This search concerned the pressure needed for LiInO (P4_222) to reach a mean nearest-neighbour distance of 1.9782 Å, within 0.0040 Å. The mean nearest-neighbour distance was calculated with PBE, using VASP 6.6.1. Only the settings 0, 2, 4, 6 and 8 GPa were available for the runs.

The first value obtained, at 2 GPa, was 1.9538 Å.

The result up to this point had been too low. As pressure usually brings the atoms closer together, 0 GPa lay on the side that should correct this, and it gave 1.9795 Å.

The result lay within the tolerance of the target, so the search for 1.9782 Å was complete after two runs.